## Minimum direct gap of LiAlO2 (R-3m) as a function of biaxial strain in the (11-20) plane

This section finds the biaxial strain in the (11-20) plane giving LiAlO2 (R-3m) a minimum direct gap of 6.244 eV, within 0.020 eV, using PBE calculations in GPAW. Input structures: relaxed with PBEsol. No runs are provided outside the set -0.8, 0, +0.8 and +1.6 %.

Starting value: 6.567 eV at 0 %. The value is above the target, and the direction of change is not yet known. A second run at +0.8 % gives 6.403 eV.

The last two runs, joined by a straight line, give an estimate of +1.58 %. At +1.6 %, the nearest setting available, the result is 6.238 eV. With 6.238 eV at +1.6 %, the target of 6.244 eV is met after three runs.